Using HSE06@PBE in GPAW, we calculate the minimum direct gap of one candidate after another from 15 crystals of three elements until one comes within 0.2 eV of 1.0 eV. Before these calculations, the structures were relaxed with PBEsol.

As a guide, the table below shows the mean atomic mass of each candidate, known beforehand.

```json
[
  {"candidate": "SnCO4 (P2_1)", "mean atomic mass (u)": 32},
  {"candidate": "B2PN (P-4m2)", "mean atomic mass (u)": 17},
  {"candidate": "Si3PbO8 (C2)", "mean atomic mass (u)": 35},
  {"candidate": "CsS3Cl (R3m)", "mean atomic mass (u)": 53},
  {"candidate": "LiSe2C (P2_1/c)", "mean atomic mass (u)": 44},
  {"candidate": "Al3As2P (Cc)", "mean atomic mass (u)": 44},
  {"candidate": "SrHfS3 (P4mm)", "mean atomic mass (u)": 72},
  {"candidate": "SiGe3O8 (P2)", "mean atomic mass (u)": 31},
  {"candidate": "Zn2BeSe3 (I-4m2)", "mean atomic mass (u)": 63},
  {"candidate": "HfSnO4 (Pmn2_1)", "mean atomic mass (u)": 60},
  {"candidate": "Cd4HgTe5 (P3m1)", "mean atomic mass (u)": 129},
  {"candidate": "Si2CO6 (C222)", "mean atomic mass (u)": 18},
  {"candidate": "RbInTe2 (I4/mcm)", "mean atomic mass (u)": 114},
  {"candidate": "MgBeO2 (P3m1)", "mean atomic mass (u)": 16},
  {"candidate": "Pb2TeSe5 (C2/c)", "mean atomic mass (u)": 117}
]
```

Among crystals of three elements, a higher mean atomic mass has mostly gone together with a smaller minimum direct gap in earlier results, and this is used to choose among the candidates. We start with B2PN. Its minimum direct gap is 1.3 eV. That is too high, so the next candidate is a crystal with a higher mean atomic mass: Si2CO6, whose mean atomic mass is 18 u. It gives 8.0 eV. The result for Si2CO6 runs against the expected tendency and moves away from the target. Other things besides mean atomic mass must play a part, so the search continues. As the result lies above the target, the next choice is Cd4HgTe5, with a higher mean atomic mass of 129 u. It gives 0.9 eV. That matches the target, 1.0 eV, and the search ends here.